We search 12 films with (11-20) faces that contain antimony for one with an ionisation energy of 5.02 eV, within 0.02 eV, and calculate the ionisation energy with PBEsol in GPAW 26.7.0 with local orbitals for one candidate at a time. The candidates and their band gaps, known from earlier calculations, appear in the table.

<table>
<tr><th>candidate</th><th>crystal structure</th><th>film</th><th>band gap (eV)</th></tr>
<tr><td>AlInSbAs(11-20)</td><td>P3m1</td><td>13.0 Å</td><td>0.81</td></tr>
<tr><td>InAlSb2(11-20)</td><td>P3m1</td><td>6.7 Å</td><td>0.50</td></tr>
<tr><td>AlGa3Sb4(11-20)</td><td>P3m1</td><td>4.3 Å</td><td>1.37</td></tr>
<tr><td>AlBSbAs(11-20)</td><td>R3m</td><td>3.8 Å</td><td>1.30</td></tr>
<tr><td>AlGaBSb3(11-20)</td><td>P3m1</td><td>4.1 Å</td><td>1.28</td></tr>
<tr><td>GaInSbAs(11-20)</td><td>P3m1</td><td>6.4 Å</td><td>0.36</td></tr>
<tr><td>Zn2Si2BiSb2As(11-20)</td><td>–</td><td>8 Å, Bi at the surface</td><td>0.16</td></tr>
<tr><td>AlIn2SbAs2(11-20)</td><td>P3m1</td><td>6.5 Å</td><td>0.27</td></tr>
<tr><td>Zn2Si2Sb2AsP(11-20)</td><td>–</td><td>8 Å, P at the surface</td><td>0.40</td></tr>
<tr><td>AlGaSbAs(11-20)</td><td>P3m1</td><td>6.2 Å</td><td>0.42</td></tr>
<tr><td>In2SbAs(11-20)</td><td>R3m</td><td>8.9 Å</td><td>0.81</td></tr>
<tr><td>Al2B3SbN6(11-20)</td><td>–</td><td>8 Å, Sb at the surface</td><td>2.46</td></tr>
</table>

For films with (11-20) faces that contain antimony, earlier results show that the ionisation energy mostly rises with the band gap, with a larger band gap giving a higher ionisation energy. This steers the search.

We start with Zn2Si2Sb2AsP(11-20), which gives 4.93 eV. To bring the value up, we take AlInSbAs(11-20), a crystal with a larger band gap of 0.81 eV. The result is 4.81 eV. Against the rule of thumb, AlInSbAs(11-20) takes us further from the target. The band gap is clearly not all that counts, and we go on. To bring the value up, we take AlGa3Sb4(11-20), a crystal with a larger band gap of 1.37 eV. The result is 5.03 eV. This crystal is the one the search looks for, so it ends here.